The aim here is to find the pressure at which HfSnSO2 (P4/mmm) has a minimum direct gap of 0.75 eV, give or take 0.01 eV, using calculations with PBE in GPAW. The calculations can only be run at a fixed set of settings, however: 0, 2, 4 and 6 GPa.

The first run, at 0 GPa, gives 0.83 eV. The search began at an extreme setting, and the result came out too high. That leaves settings on one side only. Trying 2 GPa next gives 0.79 eV.

On a straight line through the last two points, the target falls at about 4.0 GPa. The closest setting we can use is 4 GPa, and it yields 0.75 eV. That is within the tolerance, so the search stops here.

The table below lists every calculation described above, in the order in which it was carried out.

```json
[
  {"pressure (GPa)": 0, "minimum direct gap (eV)": 0.83},
  {"pressure (GPa)": 2, "minimum direct gap (eV)": 0.79},
  {"pressure (GPa)": 4, "minimum direct gap (eV)": 0.75}
]
```